This example shows how to search for the thickness of a film with (11-20) faces that brings the mean nearest-neighbour distance of NbN (WC type) to 2.1564 Å, within 0.0040 Å. Each run is a PET-OMat-S calculation in UPET. We are limited to a fixed set of settings here, namely 5.9, 8.9, 11.8 and 14.8 Å, so no other values can be chosen.

A first run at 5.9 Å returns 2.1127 Å. Our first run sat at one end of the range of settings, and the value it gave was too low. The only way forward is towards the other end, so we try 8.9 Å next and obtain 2.1574 Å. That falls within the tolerance, and the search is complete.